Progress on a search of crystals of two elements by minimum direct gap

Among 16 crystals of two elements, we want one with a minimum direct gap of 3.533 eV, accepting a deviation of up to 0.100 eV. The candidates are run one by one with PBEsol in Quantum ESPRESSO 7.5. We did not relax the structures with the same method. They had been relaxed with LDA before these calculations.

To guide the choice, the table gives the mean atomic mass of every candidate, which we already have.

\begin{tabular}{lr}
\hline
candidate & mean atomic mass (u) \\
\hline
MgO (P4\_2/mnm) & 20.15 \\
Ta2O5 (Pbam) & 63.13 \\
SiGe2 (Pmn2\_1) & 57.78 \\
GeO2 (rutile) & 34.88 \\
Ga2O3 (C2/m) & 37.49 \\
SiO2 (C222\_1) & 20.03 \\
GeO2 (P3\_121) & 34.88 \\
TiC (zinc blende) & 29.94 \\
SnO2 (rutile) & 50.24 \\
MoSn2 (P6\_222) & 111.12 \\
Ge3N4 (P6\_3/m) & 39.13 \\
Si7Ge (R3m) & 33.65 \\
Si9Ge (R3m) & 32.54 \\
SiC (wurtzite) & 20.05 \\
TiO2 (P4\_2/mnm) & 26.62 \\
MgO (zinc blende) & 20.15 \\
\hline
\end{tabular}

Within crystals of two elements, earlier results link a higher mean atomic mass to a smaller minimum direct gap in most cases. This relation shapes the choice of candidates.

1. The first candidate is Ge3N4, and its minimum direct gap comes out as 2.347 eV.
2. That is too low, so the next candidate should have a lower mean atomic mass. We chose MgO (P4_2/mnm), whose mean atomic mass is 20.15 u, and it gives 3.557 eV.

This crystal is the one we were looking for, so the search stops here.